Screening crystals that contain gallium by minimum direct gap

Among 9 crystals that contain gallium, which has a minimum direct gap of 3.5 eV? We accept a deviation of 0.1 eV. The minimum direct gap comes from HSE06@PBE calculations in GPAW, one candidate at a time. The structures were relaxed beforehand with PBEsol. As a guide, here is the known mean atomic mass of every candidate.

```
candidate          mean atomic mass (u)
GaInS3 (R3c)                      56.14
Ga5Sb2AsP2 (Cm)                   72.90
Ga3B3AsN5 (Cm)                    32.21
Al2Ga3Sb4As (Cm)                  82.51
MgZnGa4O8 (F-43m)                 35.47
ZnGa2S4 (I-4)                     47.58
Al5Ga5C6N2 (P3m1)                 32.42
Ga6AsP5 (P-4m2)                   54.01
GaIn3O6 (Pm)                      51.02
```

Earlier results for crystals that contain gallium link the two properties: a higher mean atomic mass usually means a smaller minimum direct gap. We use this to choose. The first candidate is MgZnGa4O8. Its minimum direct gap comes out as 4.7 eV. Since the value is too high, the next candidate has a higher mean atomic mass. That is Ga6AsP5, with 54.01 u. Its result is 2.2 eV. A linear estimate from the last two points gives a mean atomic mass of about 44.37 u. Of those left, ZnGa2S4 comes nearest, with 47.58 u. It gives 3.5 eV. That matches the target of 3.5 eV. The search ends here.